## Determination of the pressure at which ScTa2GaO8 (Imm2) attains a prescribed lattice parameter a

It is asked at which pressure the lattice parameter a of ScTa2GaO8 (Imm2) reaches 6.599 Å, within 0.006 Å. The question is answered by calculations with PBE in VASP 6.6.1. The settings open to calculation are restricted to 0, 2.5, 5, 7.5 and 10 GPa.

The search is begun at 0 GPa, where 6.686 Å is obtained. Because the current result is too high and pressure usually shortens the lattice parameters, the search proceeds to 5 GPa. The value found there is 6.627 Å. A straight line through the last two runs reaches the target at about 7.4 GPa. The nearest available setting is 7.5 GPa, which gives 6.599 Å. The tolerance is thereby met, and no further runs are needed.

The complete set of runs discussed above is given in the table that follows, arranged in the order of execution.

| pressure (GPa) | a (Å) |
|---|---|
| 0 | 6.686 |
| 5 | 6.627 |
| 7.5 | 6.599 |